Find the biaxial strain in its plane for which the minimum direct gap of As4P3I3 (single layer) is 0.275 eV, to within 0.020 eV. The minimum direct gap comes from r2SCAN calculations in GPAW 26.7.0. The geometries come from an earlier relaxation with PBE, not from the method used for the values. The available settings are 0, +1, +2 and +4 %. There are no runs at any other setting.

We start at +1 %. That gives 0.355 eV. Too high, and one run alone gives no direction. At 0 % the result is 0.416 eV. On a straight line through the last two results, the target sits at about +2.3 %. At +2 %, the nearest setting, we get 0.304 eV. Right direction, too short a step. So we go on to +4 %, which gives 0.227 eV. Between +2 % and +4 % there is no further setting, and the target of 0.275 eV lies between their results. Neither is close enough. The nearest is +2 % with 0.304 eV, and a straight line through the two results crosses 0.275 eV at about +2.8 %.